The goal was to find, among 11 crystals of four elements, a crystal with a formation energy of -0.477 eV/atom, give or take 0.100 eV/atom. Candidates were calculated one by one with LDA in Quantum ESPRESSO.

The table below shows the volume per atom for every candidate, taken from earlier calculations.

```
candidate,volume per atom (Å³)
SrCaZr2O6 (P4/mmm),13.598
NiPtRuSi6 (P3m1),14.323
WMoSiGe (Pmm2),14.839
HfTiV2O8 (Imm2),10.258
AlGa2InO6 (R3),9.847
YScAlN3 (P3m1),10.980
AlGaPN (P3m1),14.601
InGaZnO4 (R3m),11.290
BaAl2AuGe (I4mm),21.260
Hf2GeSnC2 (P3m1),17.660
CaMoS2Cl (I-4m2),22.655
```

This rule held for crystals of four elements in earlier results: those with a larger volume per atom mostly had a higher formation energy. It shaped the order of the search.

The first candidate was InGaZnO4, with a formation energy of -1.961 eV/atom.

The result fell short, so a crystal with a larger volume per atom came next. Hf2GeSnC2, at 17.660 Å³, gave 0.143 eV/atom.

Joining the last two results with a straight line suggested a volume per atom near 15.783 Å³. WMoSiGe, at 14.839 Å³, was the nearest remaining choice and gave -0.116 eV/atom.

Too high, and the search moved to a smaller volume per atom, choosing NiPtRuSi6 (14.323 Å³), which gave -0.446 eV/atom.

This crystal met the target, and the search ended there.